Runs with PBEsol in VASP are used to find the share of Pb replaced by Sn at which PbF2 (fluorite) reaches a density of 7.329 g/cm³. A deviation of up to 0.100 g/cm³ is accepted. Runs are possible only at 0, 25, 50, 75 and 100 %.

A run at 75 % comes first. It gives 6.025 g/cm³.

This is too low. One run does not show which way to go. A second run at 50 % gives 6.687 g/cm³.

A straight line through the last two runs reaches the target at about 26 %. The nearest available setting is 25 %. It gives 7.333 g/cm³.

This is close enough to the target of 7.329 g/cm³. The search is complete.